Locating a desired value of volume per atom among crystals that contain zirconium

To find which of 10 crystals that contain zirconium reaches a volume per atom of 22.54 Å³ to within 0.40 Å³, candidates were calculated in turn using MS-B86bl as implemented in VASP.

The following table lists the candidates with their previously known mean atomic masses.

```
candidate	mean atomic mass (u)
ZrP (P6_3/mmc)	61.1
Zr3In (I4/mmm)	97.1
ZrNi4Sn (F-43m)	74.1
MgZr3 (I4/mmm)	74.5
ZrZnNi4 (F-43m)	65.2
ZrTiAg (P4/nmm)	82.3
Zr3Ag (I4/mmm)	95.4
Zr2AlN (R-3m)	55.9
Zr2Ti2CuAg (P4mm)	74.9
SrZrO3 (I4/mcm)	45.4
```

Earlier results for crystals that contain zirconium show that those with a higher mean atomic mass mostly have a larger volume per atom, and this trend guided the choice. The search begins with ZrP, which gives 18.68 Å³. The result lies below the target, and the search moves to a higher mean atomic mass. For ZrTiAg (82.3 u) the calculation yields 19.14 Å³. Since the value falls short of the target, the next candidate is Zr3In, whose mean atomic mass is higher at 97.1 u. Its result is 22.44 Å³. This crystal is therefore the one that was sought, and the search ended there.